## Finding the pressure that gives NbRu3O8 (Cmmm) a chosen lattice parameter b

At which pressure does the lattice parameter b of NbRu3O8 (Cmmm) reach 6.6656 Å, within 0.0030 Å? We answer this with PBEsol calculations in SIESTA. The setting must come from the list 0, 2, 4 and 6 GPa, as these are the only values at which a run is possible.

The first run, at 0 GPa, gives 6.6862 Å.

The value so far is too high. Since pressure usually shortens the lattice parameters, the next run moves to 2 GPa, which gives 6.6719 Å.

The last change points the right way without reaching the target, so we push on to 6 GPa. There we find 6.6444 Å.

With the target enclosed by the runs at 2 GPa and 6 GPa, we choose 4 GPa in between. It yields 6.6575 Å.

No available setting meets the target of 6.6656 Å. It lies between the results for the neighbouring settings 2 GPa and 4 GPa, but both miss the tolerance. The search reports 2 GPa as the closest, with 6.6719 Å, and a linear interpolation places the target at about 2.9 GPa.

The runs discussed so far are summarised in the following table, in chronological order.

| pressure (GPa) | b (Å) |
|---|---|
| 0 | 6.6862 |
| 2 | 6.6719 |
| 6 | 6.6444 |
| 4 | 6.6575 |